Goal: among 11 crystals that contain gallium, a crystal with a band gap of 0.886 eV (within 0.050 eV). Each candidate was run singly with rSCAN in GPAW 26.7.0. Before these runs, the structures had been relaxed using PBEsol.

Known beforehand, the mean atomic mass of each candidate is listed below.

| candidate | mean atomic mass (u) |
|---|---|
| GaP (zinc blende) | 50.3 |
| GaAlP2 (Pmn2_1) | 39.7 |
| GaAlN2 (P-4m2) | 31.2 |
| AlGaInP3 (P3m1) | 50.7 |
| AlGa (CsCl type) | 48.4 |
| Al2Ga3InAs6 (P31m) | 69.0 |
| Ga2HgS4 (Ama2) | 66.9 |
| Ga4TeSeS2 (Pm) | 68.7 |
| AlGa3In2As6 (P31m) | 76.3 |
| Ga6AsP5 (Cm) | 54.0 |
| Al3Ga3SbAs3P2 (Cm) | 58.2 |

Previous results for crystals that contain gallium had shown that the band gap was mostly smaller where the mean atomic mass was higher. This was used to pick candidates.

Started with GaAlN2, which gave 3.494 eV.

Above target, so the search went to Al2Ga3InAs6, whose mean atomic mass of 69.0 u is higher. Result: 0.910 eV.

Its result lay within the tolerance, so this was the crystal looked for. The search ended after two runs.